## Search over strain along [100] under uniaxial stress for the target mean nearest-neighbour distance of Ta2O5 (Cmmm)

Objective: find the strain along [100] under uniaxial stress at which the mean nearest-neighbour distance of Ta2O5 (Cmmm) reaches 1.936 Å, within 0.001 Å. Method: PBEsol calculations in VASP. The accessible settings are limited to 0, +1.5, +3 and +4.5 %.

The first run, at +4.5 %, gives 1.954 Å. Status: too high. Because stretching a crystal usually moves its atoms apart, the search moves to +3 %, which yields 1.947 Å. A straight line through the last two runs reaches the target at about +0.6 %. The nearest available setting is 0 %, which gives 1.936 Å. This is within tolerance of the target, and the search ends.